We look for the strain along [010] under uniaxial stress at which Cd8Te5Se3 (Pm) has a minimum direct gap of 0.738 eV. A deviation of up to 0.008 eV is accepted. Each run is an r2SCAN calculation with VASP. Only the settings -3.6, -2.4, -1.2 and 0 % are available for runs.

Run 1 is at -3.6 % and gives 0.570 eV. The opening run used one end of the settings. Its value is below what we want. Only the settings on one side can help now. With -2.4 %, the result is 0.633 eV.

From a linear estimate, the target lies at about -0.4 %. We pick 0 %, the nearest available setting, and get 0.738 eV. This matches 0.738 eV within the tolerance. No further runs are needed.

Here is the full list of runs. The order is the order in which they were made.

| strain (%) | minimum direct gap (eV) |
|---|---|
| -3.6 | 0.570 |
| -2.4 | 0.633 |
| 0 | 0.738 |